# Exercise: the biaxial strain in the (001) plane that gives In3As2P (Imm2) a chosen strain normal to the plane

The strain normal to the plane of In3As2P (Imm2) is to reach 0.8 %, within 0.2 %, by a suitable choice of biaxial strain in the (001) plane. Calculations with r2SCAN in VASP find it. The search is restricted to -1.6, -0.8, +0.8 and +1.6 %, since no other settings can be run.

Start at +1.6 %: the result is -1.8 %. The value is too low. We know that a crystal that is stretched in a plane usually gets thinner across it, so -0.8 % is the setting to try, and it yields 0.9 %.

Close enough to 0.8 %, within the tolerance. Done. An interpolation between the runs gives about -0.711 % for exactly 0.8 %.